For Sb (R-3m), we look for the isotropic strain that gives a pressure of -2.6 GPa within 0.6 GPa, using PBE+D3(BJ) calculations in the unnamed code. Runs are possible only at -4.72, -1.2, +1.12 and +2.43 %, and the search therefore stays within this set.

We begin with a run at +1.12 %. It gives -1.4 GPa. The current value is too high. Since compressing the lattice raises the pressure, the search moves to +2.43 %, which gives -2.8 GPa. This is close enough to the target of -2.6 GPa, and the protocol ends after two runs.